Solution: picking one of the crystals of two elements with a set effective hole mass

Question: which of the 8 crystals of two elements reaches an effective hole mass of 0.61 mₑ, within 0.02 mₑ? It is answered by calculating one candidate at a time with LDA (VWN) in FLEUR. The crystal structures were relaxed beforehand with another method, rev-vdW-DF2. From earlier calculations, the candidates have the minimum direct gaps shown in the table.

| candidate | structure | minimum direct gap (eV) |
|---|---|---|
| BN | Fmm2 | 4.36 |
| BN | R3m | 4.53 |
| AlN | P6_3/mmc | 2.59 |
| InCl | I4/mmm | 1.53 |
| WS2 | P6_3/mmc | 1.78 |
| HgCl | I4/mmm | 2.92 |
| MoS2 | P6_3/mmc | 1.66 |
| WTe2 | P6_3/mmc | 0.98 |

Among crystals of two elements, a larger minimum direct gap has mostly gone with a larger effective hole mass in earlier results, so the search uses this as a guide.

First comes HgCl. Its effective hole mass is 1.19 mₑ. The result lies above the target, so WTe2, whose minimum direct gap is smaller at 0.98 eV, is tried. It gives 0.48 mₑ. Next comes InCl, whose minimum direct gap of 1.53 eV is nearest to 1.34 eV, where a straight line through the last two results reaches the target. It gives 0.60 mₑ. The search therefore ends here, after three runs, with the crystal that reaches 0.61 mₑ.